The task is to find, among 9 crystals of three elements, one with a refractive index of 1.83 to within 0.08. I run PBE+D3(BJ) in the unnamed code for one candidate after another. The band gap of each candidate is known from earlier calculations and is listed below.

| candidate | band gap (eV) |
|---|---|
| Sc2Br3Cl3 (R3) | 3.05 |
| WMo3Se8 (P-6m2) | 0.75 |
| AsH4F (Cmc2_1) | 4.90 |
| LiAsBr4 (C2/m) | 1.94 |
| SiGeS4 (P-4m2) | 1.38 |
| WMo3S8 (Cm) | 0.80 |
| Au2IBr (I4_1md) | 1.70 |
| Al2SeS (P-3m1) | 1.22 |
| CaMg3Cl8 (C2/m) | 5.27 |

The choice follows what earlier results show for crystals of three elements, namely that the refractive index tends to fall as the band gap rises. I start with Au2IBr, which gives 2.39. That is too high, so I take a crystal with a larger band gap next: Sc2Br3Cl3, whose band gap is 3.05 eV. It gives 1.95. Too high, so I move to a larger band gap and pick AsH4F (4.90 eV). The result is 1.30. After three runs, I stopped the search at this point. The results so far and the rule guiding the search place the wanted crystal at a band gap between 3.05 eV and 4.90 eV, yet none of the candidates I have not tried falls in that interval. The closest result was that of Sc2Br3Cl3, at 1.95.